For CaF2 (fluorite), we search for the pressure that gives a volume per atom of 12.79 Å³ within 0.05 Å³, calculating each setting with PBEsol in GPAW. Keep in mind that calculations are available only at 0, 2, 4 and 8 GPa, so the answer has to be one of these settings.

We start at 0 GPa and obtain 13.31 Å³. So far the result is too high. Recall that pressure lowers the volume per atom. Following that, we try 2 GPa next and obtain 13.02 Å³. A linear estimate from the last two points puts the target near 3.6 GPa. We take the closest setting, 4 GPa, and obtain 12.76 Å³. This is within the tolerance, so the search stops here.